An effective hole mass of 0.98 mₑ, within 0.03 mₑ, is looked for among 16 crystals that contain aluminium. Candidates are calculated singly with vdW-DF-C09 in SIESTA 5.4.2. For reference, band gap is listed below for all candidates, taken from calculations made earlier.

| candidate | structure | band gap (eV) |
|---|---|---|
| Al2CuPSe2 | I-4m2 | 1.028 |
| La2ScAlO6 | R-3 | 4.302 |
| ScAlIn2O6 | R3 | 2.482 |
| YAl3P2N2 | Cm | 0.740 |
| Al2TeSe | P6_3mc | 0.864 |
| Al2Cu2SeS3 | C2 | 1.755 |
| AlPSe4 | I-4 | 0.937 |
| AlGa4P5 | R3m | 1.533 |
| Al4Se3S | P3m1 | 1.181 |
| Al4Cu2AsPSe4 | C222 | 0.887 |
| YAl3P4 | Cm | 1.504 |
| MgAlGaO4 | R3m | 2.813 |
| Al6AsP5 | P3m1 | 1.616 |
| Al4SbAs3 | Amm2 | 0.833 |
| Al7As3P4 | R3m | 1.205 |
| ScAlO3 | R3c | 4.727 |

Previous calculations on crystals that contain aluminium mostly show a larger effective hole mass for those with a larger band gap. The search was guided accordingly. For Al6AsP5, the first candidate, an effective hole mass of 0.40 mₑ is calculated. With the result below the target, MgAlGaO4 is calculated next, as its band gap of 2.813 eV is larger. This yields 0.98 mₑ. With this, the sought crystal is found, and no further candidates were calculated.